This search concerned the biaxial strain in the (001) plane needed for Zr3GeO8 (I-42m) to reach a volume per atom of 11.49 Å³, within 0.02 Å³. The volume per atom was calculated with PET-OMat-S, using UPET. The calculations were restricted to the settings -1.6, -0.8, 0, +0.8 and +1.6 %, and no other values were accessible.

A first run was made at 0 % and gave 11.24 Å³.

Because stretching a crystal usually gives it more volume, and the value obtained so far was too low, the appropriate next setting was +1.6 %. It gave 11.48 Å³. This met the target within the tolerance, which concluded the search.